At which share of Te replaced by S does the density of ZnTe (zinc blende) come to 5.353 g/cm³, within 0.070 g/cm³? I tried to answer this with PBEsol calculations in VASP 6.6.1. The settings available to me were limited to 0, 25, 50, 75 and 100 %.

My first run, at 25 %, gives 5.487 g/cm³.
The value is above the target. With only one point I cannot yet tell the direction, so my second run is at 0 %, giving 5.737 g/cm³.
A straight line through the last two runs reaches the target at about 38 %. The nearest setting available is 50 %, and it gives 5.162 g/cm³.
No available setting meets the target of 5.353 g/cm³ within the tolerance. It sits between the results for 25 % and 50 %, which are neighbours, and the nearer one is 25 % at 5.487 g/cm³. Interpolating linearly between the two puts the target at about 35 %.